We search 11 crystals that contain aluminium for a minimum direct gap of 0.391 eV within 0.080 eV, running r2SCAN+rVV10 in VASP 6.6.1 on one candidate after another. The following table gives the volume per atom of the candidates, taken from earlier calculations.

| candidate | structure | volume per atom (Å³) |
|---|---|---|
| Al3PSeS2 | Cm | 23.1 |
| ScAlN2 | R-3m | 9.8 |
| YAlGa2N4 | P2/m | 10.5 |
| AlBP2 | P-4m2 | 15.8 |
| Al3SbAsP | P3m1 | 24.0 |
| ScAlInN3 | P3m1 | 10.7 |
| LiAlBr4 | P-4m2 | 24.7 |
| AlB2N3 | P-3m1 | 11.0 |
| AlPS4 | I-4 | 22.0 |
| AlBN2 | Pmm2 | 10.7 |
| LiAlI4 | P-4m2 | 33.9 |

Earlier results for crystals that contain aluminium show that a larger volume per atom mostly goes with a smaller minimum direct gap. This guides the choice of the next candidate.

1. First, ScAlInN3 yields 2.665 eV.
2. The result exceeds the target. We move to a larger volume per atom and take LiAlBr4 (24.7 Å³), which yields 1.151 eV.
3. The straight line through the two latest results hits the target near a volume per atom of 31.7 Å³. LiAlI4, at 33.9 Å³, is the nearest remaining choice and returns 0.395 eV.

That result matches the target within the tolerance, and this crystal is the one the search looks for.